The aim is to find which of 10 crystals that contain caesium has a minimum direct gap of 1.72 eV, within 0.10 eV. The minimum direct gap is calculated for one candidate at a time with PBEsol in the unnamed plane-wave code. Values of formation energy from earlier calculations are available for all candidates and are given below.

```
candidate     structure  formation energy (eV/atom)
Cs2CuBiCl6        Fm-3m                       −1.38
Cs2Pb2I3Br3        Pmmm                       −1.28
Cs2LiLaF6         Fm-3m                       −3.30
CsTe2O6            R-3m                       −1.25
Cs2PbO3            Cmcm                       −1.26
Cs4ZrGeCl12        R-3m                       −1.80
Cs2Cd2Br3Cl3       Pmm2                       −1.46
CsLiMoO4          F-43m                       −2.19
Cs3As5O9           P31m                       −1.47
Cs2O               Pnnm                       −1.01
```

The choice was guided by a trend found in earlier results for crystals that contain caesium: where the formation energy is higher, the minimum direct gap is mostly smaller. Starting with Cs2Pb2I3Br3, the calculated value is 1.11 eV. This result is too low, so a crystal with a lower formation energy is taken next: Cs3As5O9, with −1.47 eV/atom. It gives 3.19 eV. A straight line through the last two results puts the target at a formation energy of about −1.34 eV/atom. Of the remaining candidates, Cs2CuBiCl6 comes nearest, with −1.38 eV/atom, and gives 1.77 eV. Its value lies within the tolerance, and it is thus the crystal sought.